Finding the share of Hf replaced by Sn at which ZrHf3O8 (I-42m) reaches a set volume per atom

The task is to find the share of Hf replaced by Sn at which ZrHf3O8 (I-42m) has a volume per atom of 11.515 Å³, within 0.030 Å³. The runs use PBE in VASP. Runs can be done only at 0, 33.3, 66.7 and 100 %.

At 100 %, the first run gives 11.870 Å³.

At the outermost setting the value was already too high. The remaining settings therefore all lie on one side, and 33.3 % comes next, giving 11.509 Å³.

The search therefore ends here, after two runs, with a result close enough to 11.515 Å³.

Exactly 11.515 Å³ would lie near 34.4 %, interpolated between the runs.